The question is which of 8 films with (001) faces that contain nitrogen has an ionisation energy of 6.375 eV, within 0.200 eV. The ionisation energy is calculated for one candidate at a time with r2SCAN in VASP. From earlier calculations, the band gap of each candidate is already known:

\begin{tabular}{lrrr}
\hline
candidate & crystal structure & film & band gap (eV) \\
\hline
Li4HN(001) & I4\_1/a & 9.8 Å & 1.19 \\
SiN2(001) & Pa-3 & 11.1 Å & 3.86 \\
ScAlN2(001) & – & 8 Å, Sc at the surface & 0.74 \\
TaNO(001) & P2\_1/c & 5.2 Å & 2.16 \\
YSc4N5(001) & I4/m & 4.6 Å & 0.98 \\
InAlN2(001) & – & 8 Å, In at the surface & 0.33 \\
Hf2N2O(001) & C2/c & 9.6 Å & 0.96 \\
YWN3(001) & C2/c & 8.7 Å & 1.88 \\
\hline
\end{tabular}

In earlier results for films with (001) faces that contain nitrogen, those with a larger band gap have mostly had a higher ionisation energy as well, and this guides the choice here.

Starting with ScAlN2(001), the calculation gives 2.392 eV.

That is too low, so the next candidate should have a band gap that is larger: TaNO(001), with 2.16 eV. It gives 6.688 eV.

The last two results, joined by a straight line, suggest a band gap of about 2.06 eV. That makes YWN3(001) the next choice, with 1.88 eV, and it returns 5.703 eV.

Unfortunately this one ends without a hit. Every result so far, read together with the rule that steered the search, points to a band gap between 1.88 eV and 2.16 eV, and none of the candidates we haven't tried yet lies in that range. For the record, TaNO(001) came closest to 6.375 eV with 6.688 eV.